## Finding the biaxial strain in the (001) plane that gives SiGe (P2_1/m) a set density

Task: find the biaxial strain in the (001) plane at which the density of SiGe (P2_1/m) reaches 3.76 g/cm³ within 0.01 g/cm³, using CHGNet 0.3.0 calculations in the chgnet package. The available settings are -2.4, -1.2, 0, +1.2 and +2.4 %, and no others.

Start at 0 %, which gives 3.79 g/cm³.

The current value is too high. As stretching a crystal usually lowers its density, +2.4 % is the setting to try next. It gives 3.73 g/cm³.

The last two runs, joined by a straight line, point to about +1.2 %. At +1.2 %, the closest available, the result is 3.76 g/cm³.

This lies within the tolerance. Done after three runs.